Search among crystals that contain selenium for a wanted density

Of 12 crystals that contain selenium, which reaches a density of 4.79 g/cm³ (tolerance 0.09 g/cm³)? Each candidate is calculated in turn with PBEsol in GPAW 26.7.0. The table gives the known mean atomic mass of each candidate.

| candidate | structure | mean atomic mass (u) |
|---|---|---|
| Zn2CdTe2Se | I-4m2 | 96.2 |
| Ge7Se5S2 | C2/m | 69.1 |
| YBiSe2 | P4/mmm | 114.0 |
| CdCu2SiSe4 | I-4 | 72.9 |
| Al2Ga2Se5S | Cm | 62.0 |
| Al4Cu4Se7S | Imm2 | 59.2 |
| GaInCuAgSe4 | I-4 | 84.0 |
| In2BiSbSe2S2 | P2_1/m | 97.8 |
| In2Cu2Se3S | C2 | 78.2 |
| In4SeS3 | Pm | 79.3 |
| AlPbAsSe | P4/mmm | 97.0 |
| MgZn3Se4 | Pm-3m | 67.0 |

Among crystals that contain selenium, those with a higher mean atomic mass have mostly had a higher density in earlier results. The choice follows this trend. Run 1: GaInCuAgSe4. Result 5.74 g/cm³. Since the value is above the target, Al2Ga2Se5S follows, with its lower mean atomic mass of 62.0 u. It gives 4.79 g/cm³. That matches the target within tolerance. The search ends with this crystal.